Among 10 crystals that contain lead, we look for one with a formation energy of -0.5829 eV/atom, within 0.1000 eV/atom, calculating the formation energy with PBEsol in CP2K 2026.2 for one candidate at a time.

Earlier calculations give the mean nearest-neighbour distance for every candidate, as summarised in the following table.

| candidate | structure | mean nearest-neighbour distance (Å) |
|---|---|---|
| CaPbS2 | R-3m | 2.88 |
| HfTiPb2O6 | P4mm | 2.06 |
| CaNb2PbO6 | Amm2 | 2.14 |
| Au2SnPbTe4 | I-4 | 2.80 |
| GeSn2Pb3 | Imm2 | 2.86 |
| ZrTi2Pb3O9 | Cmmm | 2.10 |
| SiPb | wurtzite | 2.72 |
| HfTiPb2O6 | Amm2 | 2.07 |
| Hf3PbSe8 | Cmmm | 2.63 |
| ZrTiPb2O6 | P4mm | 2.09 |

Earlier work on crystals that contain lead shows that their mean nearest-neighbour distance and formation energy mostly rise together: a larger mean nearest-neighbour distance tends to mean a higher formation energy. This informs our choice.

1. First in line is ZrTiPb2O6. Its formation energy is -2.4781 eV/atom.
2. The value lies below the target, so we move to Hf3PbSe8, whose larger mean nearest-neighbour distance of 2.63 Å should help. It gives -0.8629 eV/atom.
3. From a linear estimate based on the last two results, the target corresponds to a mean nearest-neighbour distance near 2.72 Å. The closest remaining candidate is SiPb (2.72 Å), which yields 0.5051 eV/atom.

Our results, together with the rule that guided the search, narrow the mean nearest-neighbour distance of the wanted crystal to a window from 2.63 Å to 2.72 Å. No untried candidate lies in that window, so the search ends here after three runs. The closest result was -0.8629 eV/atom for Hf3PbSe8.